# Selecting among crystals of space group P-43m by volume per atom

Which of 11 crystals of space group P-43m has a volume per atom of 31.8 Å³, within 0.8 Å³? To answer this, the candidates are calculated one at a time with PBE in VASP 6.6.1. The following table gives the mean atomic mass of every candidate. This property is known in advance.

| candidate | mean atomic mass (u) |
|---|---|
| SiSn7 | 107.38 |
| SbP3S4 | 42.87 |
| InB3As4 | 55.87 |
| Te4O | 105.28 |
| Zn4SO3 | 42.70 |
| RuMoB4 | 40.04 |
| H4BrN | 16.32 |
| Ba4Ru | 130.08 |
| In4SbAs3 | 100.73 |
| GaB3As4 | 50.23 |
| AlB3As4 | 44.89 |

Among crystals of space group P-43m, the mean atomic mass and the volume per atom mostly rise together. So a higher mean atomic mass points to a larger volume per atom. This guides the next choice.

First, InB3As4 is calculated. The result is 17.5 Å³. This lies below the target. A crystal with a higher mean atomic mass is tried next: In4SbAs3, at 100.73 u. The result is 31.3 Å³. This crystal fits. Two runs were made in all.